### The change in volume per atom of zirconium-doped crystals that contain germanium and a search for a set value

Which of 11 zirconium-doped crystals that contain germanium has a change in volume per atom of −1.5 %, within 0.2 %? We calculate the change in volume per atom for one candidate at a time, using MACE-MPA-0 in MACE 0.3.16.

The following table gives the distance to the site's neighbours of every candidate, taken from earlier calculations.

| candidate | crystal structure | defect | mean distance to neighbours (Å) |
|---|---|---|---|
| Hf2SiGeO8 | I-4 | Zr-doped, cell of 24 atoms | 2.24 |
| LaPd2Ge2 | I4/mmm | Zr-doped, cell of 25 atoms | 3.29 |
| HfTi3Si3Ge | Pm | Zr-doped, cell of 32 atoms | 2.75 |
| Na2Al2SiGe | P4mm | Zr-doped, cell of 24 atoms | 3.23 |
| Ti2Pt2SiGe | R3m | Zr-doped, −0.8% biaxial strain in the (0001) plane, cell of 24 atoms | 2.86 |
| Nb3Ge | Pm-3n | Zr-doped, cell of 32 atoms | 3.03 |
| HfTiSi2Ge2 | F222 | Zr-doped, cell of 36 atoms | 2.85 |
| Sc2Au2GeSn | P-4m2 | Zr-doped, cell of 24 atoms | 2.75 |
| CaBe2Ge2 | P4/nmm | Zr-doped, cell of 40 atoms | 3.06 |
| WMoSi2Ge2 | Amm2 | Zr-doped, cell of 36 atoms | 2.74 |
| Ta3SiGe5 | C2 | Zr-doped, cell of 27 atoms | 2.81 |

For zirconium-doped crystals that contain germanium, earlier results show that the distance to the site's neighbours and the change in volume per atom mostly move in opposite ways. So a larger distance to the site's neighbours points to a smaller change in volume per atom. I chose candidates with this in mind.

Our first candidate is Zr-doped Hf2SiGeO8, with a calculated change in volume per atom of 0.8 %.

The value is too high, so the next crystal needs a larger distance to the site's neighbours. We try Zr-doped WMoSi2Ge2 (2.74 Å) and get 1.4 %.

Zr-doped WMoSi2Ge2 did not behave as expected. Its result is further from the target. This shows that distance to the site's neighbours is not the only factor. We keep searching. Since the result is too high, we look for a larger distance to the site's neighbours. Zr-doped Na2Al2SiGe has 3.23 Å. Its result is −3.7 %.

We draw a straight line through the last two results. It meets the target at a distance to the site's neighbours of about 3.02 Å. The nearest remaining crystal is Zr-doped Nb3Ge (3.03 Å). Its result is 0.9 %.

Fitting a straight line to the last two results, we expect the target at a distance to the site's neighbours of about 3.13 Å. The best match left is Zr-doped CaBe2Ge2, with 3.06 Å. This gives −1.5 %.

This result is within the tolerance, so the search is over. This is the crystal we wanted.